Using VASP with PBEsol, we search for the strain along [010] under uniaxial stress that brings the transverse strain of CaCoSi2O6 (C2/c) to -0.26 % within 0.05 %. The accessible settings are restricted to -2, -1, +1 and +2 %.

The run at -1 % returns 0.26 %.
The result so far is too high. Given that a crystal that is stretched in one direction usually shrinks across it, +1 % is run next and yields -0.26 %.
The result lies within tolerance, so the search stops after two runs.